**Search over number of layers for a chosen effective hole mass of MoS2 (P6_3/mmc)**

Search over number of layers for MoS2 (P6_3/mmc): the effective hole mass should come to 0.63 mₑ within 0.01 mₑ. Calculations: non-SCC DFTB+LJ, DFTB+ 25.1. Structures were relaxed beforehand with PBE+D3(BJ). Only the settings 1, 2, 3 and 4 layers are open for runs.

Starting at 4 layers, the result is 0.61 mₑ. The first run used a setting at one end of the available range, and its value came out too low. Only settings on one side remain, so the next run uses 2 layers. It gives 0.69 mₑ. Between 2 layers and 4 layers the result crosses the target. Trying 3 layers: 0.63 mₑ. This is within the tolerance, so the search ends.